Sought is the one among 12 crystals that contain hydrogen whose volume per atom equals 20.68 Å³ within 0.80 Å³. Each candidate is calculated in turn with PBE+D4 using CP2K. For each candidate, the table gives the known mean atomic mass.

| candidate | structure | mean atomic mass (u) |
|---|---|---|
| Ba2H3NO6 | P-62m | 32.3 |
| Li4HN | I4_1/a | 7.1 |
| AgPH2O2 | C2/m | 28.8 |
| Cs2CaH2Cl2 | P4/mmm | 54.1 |
| LiAgH3 | R3c | 23.6 |
| CsRbH2 | P4/mmm | 55.1 |
| MgZnH4O4 | P2/m | 15.8 |
| Rb2CaH2Cl2 | P4/mmm | 40.6 |
| CaAg2H2Cl2 | P4/mmm | 47.0 |
| BaLiH3 | cubic perovskite | 29.5 |
| SrH2 | fluorite | 29.9 |
| CuPH2O2 | C2/m | 21.4 |

Among crystals that contain hydrogen, a higher mean atomic mass has mostly gone with a larger volume per atom in earlier results, and the search uses this as a guide. Starting with CsRbH2, the calculation gives 29.30 Å³. This is too high, so a crystal with a lower mean atomic mass comes next: CaAg2H2Cl2, whose mean atomic mass is 47.0 u. It gives 20.69 Å³. With this crystal found, the search is complete after two runs.